Calculations with PBEsol in VASP 6.6.1 are used to find the biaxial strain in the (010) plane at which the in-plane stress of LaAsP2 (C2/m) equals 3.5 GPa within 0.4 GPa. Runs are restricted to -3, -1.5, +1.5 and +3 %, and the search is confined to these settings.

The search begins at +1.5 %, with a result of 2.2 GPa. It is known that more stretching needs more tensile stress. Because the current value is too low, the next run used +3 % and obtained 4.2 GPa. No setting reaches the target. The neighbouring settings +1.5 % and +3 % bracket 3.5 GPa, but neither result is within the tolerance. The closer one is +3 %, at 4.2 GPa, and a straight line between the two results would reach the target at about +2.5 %.